### The Young's modulus across crystals that contain gold and how to locate a target value

Among 9 crystals that contain gold, we look for a Young's modulus of 85 GPa, within 2 GPa. The Young's modulus of each candidate is calculated in turn, with EAM in LAMMPS.

The following table gives the volume per atom for each candidate, as obtained in earlier calculations.

| candidate | structure | volume per atom (Å³) |
|---|---|---|
| Ag2Au3Pt5 | P1 | 15.6 |
| Ag6AuPd | P4/mmm | 16.6 |
| AgAu3Pt | P1 | 16.4 |
| Au7W | Im-3m | 17.3 |
| Au7Pd | Fm-3m | 16.7 |
| TiAu4Pt4 | Cm | 16.1 |
| Au3Pt5 | I4/mmm | 16.6 |
| Au3Pd2 | C2/m | 16.1 |
| Au2PdPt12 | C2/m | 15.3 |

We can use what is known about crystals that contain gold. In earlier results, those with a larger volume per atom mostly had a lower Young's modulus, and we choose the next candidate accordingly.

We begin with Au2PdPt12, which gives 139 GPa. The result is above the target, so the next candidate should have a larger volume per atom. We take Ag6AuPd, whose volume per atom is 16.6 Å³, and get 96 GPa. The linear estimate gives a volume per atom of about 16.9 Å³. The nearest candidate left is Au7Pd, whose volume per atom is 16.7 Å³, and its result is 86 GPa. This result agrees with 85 GPa within the tolerance, and the search ends with this crystal after three runs.